The question here is at which uniaxial strain along z the band gap of SrTe (rock salt) reaches 1.47 eV, to within 0.01 eV. We answer it with PBEsol calculations in the unnamed plane-wave code. Only a fixed set of settings is available for the runs, namely -3, -2.5, -1.5, -1, -0.5, 0, +0.5, +1, +1.5, +2, +2.5 and +3 %.

The first run, at 0 %, gives 1.57 eV. The value is above the target. With only one point we cannot yet say in which direction to move, so we try -1.5 % next and get 1.51 eV. Drawing a straight line through the last two results, we expect the target near -2.50 %. We take the closest setting we can, -2.5 %, and get 1.46 eV. This result meets the target within the tolerance, so we stopped the search at this point.